Among 12 crystals of three elements, the search looks for a minimum direct gap of 6.234 eV, within 0.300 eV. Each candidate is calculated in turn with HSE06@PBE in GPAW. Before these calculations, each structure was relaxed with PBEsol. Each candidate's mean atomic mass is known beforehand, as listed below.

| candidate | mean atomic mass (u) |
|---|---|
| Ca4PdSe6 (R-3c) | 67.3 |
| Al4As3P (Pmm2) | 45.5 |
| Na2PtH4 (I4/mmm) | 35.0 |
| MgZn5O6 (R3) | 37.3 |
| MgSiO3 (R-3) | 20.1 |
| K2NaCl3 (P-3m1) | 34.6 |
| ZrSi5N8 (F-43m) | 24.6 |
| BaLi2S2 (P-3m1) | 43.1 |
| LiPO3 (R-3c) | 17.2 |
| CaSnN2 (R-3m) | 46.7 |
| MgSiO3 (R32) | 20.1 |
| Ga5Sb4P (I-4) | 86.7 |

Guide for crystals of three elements, from earlier results: a higher mean atomic mass mostly comes with a smaller minimum direct gap.

The first candidate is MgZn5O6. Its minimum direct gap comes out at 2.976 eV. To bring the value up, LiPO3 follows, whose mean atomic mass of 17.2 u is lower. Result: 6.249 eV. That matches the target of 6.234 eV, so this is the crystal sought. The search ends after two runs.